This section determines, by PBEsol calculations in Quantum ESPRESSO 7.5, the biaxial strain in the (001) plane that brings the phonon-limited electron mobility at 300 K in the strained plane of ScInN2 (P-4m2) to 607.61 cm²/(V s) with a tolerance of 7.00 cm²/(V s). For the mobility, the bands were fitted to HSE06 in VASP, and the electron–phonon couplings come from a GGA in Quantum ESPRESSO. Runs may be carried out at -2, -1, 0, +1 and +2 %, and at no other settings.

The first run, at +1 %, gives 685.21 cm²/(V s). Too high so far. A second run, needed to establish the direction, is made at -1 % and returns 602.85 cm²/(V s). The result is within tolerance, which concludes the search.